Biaxial strain in its plane as a control on the mean nearest-neighbour distance of WMoSe4 (single layer)

Using PBE in GPAW, we look for the biaxial strain in its plane that brings the mean nearest-neighbour distance of WMoSe4 (single layer) to 2.548 Å, allowing a tolerance of 0.001 Å. It should be kept in mind that the calculations were restricted to -1.6, -0.8, 0, +0.8 and +1.6 %.

The search opens with a run at 0 %, which gives 2.543 Å.
The current value is too low, and the physics offers a clear guide here: stretching a crystal usually moves its atoms apart. Following this, the search turns to +1.6 %, where the value is 2.553 Å.
A straight line through the last two runs reaches the target at about +0.80 %. The nearest available setting is +0.8 %, which gives 2.548 Å.
This meets the target of 2.548 Å within the tolerance, which concludes the search after three runs.